**Screening films that contain sulfur for a target ionisation energy**

This search covers 11 films that contain sulfur. The target is an ionisation energy of 5.574 eV, within 0.090 eV. PBEsol calculations in GPAW are run for one candidate at a time.

For each candidate, the mean nearest-neighbour distance is already available from earlier calculations. These values are collected in the following table.

```
candidate           crystal structure                     film  mean nearest-neighbour distance (Å)
TiSnS4(110)                      Imma                    5.0 Å                               2.3446
GeS2(110)                       I-42d                   13.8 Å                               2.1948
BaS2(001)                        Cmcm                   15.0 Å                               2.4583
Ge4Te2SeS(010)                     Cm                    8.0 Å                               2.5692
Rb2K3Bi5S10(11-20)                  –  10 Å, Rb at the surface                               2.8081
Zn2SeS(11-20)                    P3m1                    7.8 Å                               2.3025
MgZn3S4(11-20)                   P3m1                    3.8 Å                               2.2585
CdS(10-10)                   wurtzite                    7.1 Å                               2.4455
Cd2HgSeS2(11-20)                 P3m1                    4.2 Å                               2.4716
ZnSiCS(11-20)                     R3m                    8.2 Å                               1.9714
MgCdSeS(11-20)                   P3m1                    4.2 Å                               2.4302
```

The choice of candidates follows a trend seen in earlier results for films that contain sulfur. In these, a larger mean nearest-neighbour distance usually comes with a lower ionisation energy. The first candidate is CdS(10-10). Its ionisation energy comes out as 5.920 eV. This is too high. A crystal with a larger mean nearest-neighbour distance is next: Ge4Te2SeS(010), with 2.5692 Å. It gives 4.711 eV. The target is estimated at a mean nearest-neighbour distance of about 2.4809 Å by a straight line through the last two points, and Cd2HgSeS2(11-20), with 2.4716 Å, is the closest remaining choice. It gives 5.723 eV. The search ends here without a match. The results so far and the search rule place the wanted crystal at a mean nearest-neighbour distance between 2.4716 Å and 2.5692 Å. None of the untried candidates has a mean nearest-neighbour distance in that range. The closest result was that of Cd2HgSeS2(11-20), at 5.723 eV.